### The maximum zone-centre phonon frequency without LO shift of crystals that contain selenium: finding a suitable crystal

In this exercise, the maximum zone-centre phonon frequency without LO shift of 16 crystals that contain selenium is calculated candidate by candidate with rVV10 in the unnamed plane-wave code, until one is found at 178.71 cm⁻¹ within 10.00 cm⁻¹.

For each candidate, the mean nearest-neighbour distance has already been calculated. The table gives these values.

| candidate | structure | mean nearest-neighbour distance (Å) |
|---|---|---|
| ScSiSe3 | P-31m | 2.4028 |
| GaSe | C2/m | 2.4907 |
| V2TeSe2S | P3m1 | 2.5108 |
| TaSe5 | Cmcm | 2.5812 |
| CrMo3Se4S4 | P3m1 | 2.4657 |
| W3Te5Se | Cm | 2.6841 |
| Sn3TeSe5 | R3 | 2.8064 |
| BiSb3Te2Se4 | Cm | 2.9591 |
| Al2TeSe | R3m | 2.5829 |
| ZrSeS | P3m1 | 2.6324 |
| SnSe | Pnma | 2.8127 |
| AgPbSeBr | P4/nmm | 2.7814 |
| MgGa2Se4 | R-3m | 2.4599 |
| Zr2SeS3 | P3m1 | 2.6102 |
| Ga4TeSeS2 | P3m1 | 2.4785 |
| GaAgSeS | P-6m2 | 2.4520 |

The choice is guided by a tendency seen in earlier results for crystals that contain selenium: a larger mean nearest-neighbour distance mostly goes with a lower maximum zone-centre phonon frequency without LO shift.

1. Starting with Sn3TeSe5, we obtain 209.13 cm⁻¹.
2. The value lies above the target, which points to a crystal with a larger mean nearest-neighbour distance. For SnSe, with 2.8127 Å, the result is 173.30 cm⁻¹.

The result matches the target of 178.71 cm⁻¹ within the tolerance, so this is the crystal we were looking for.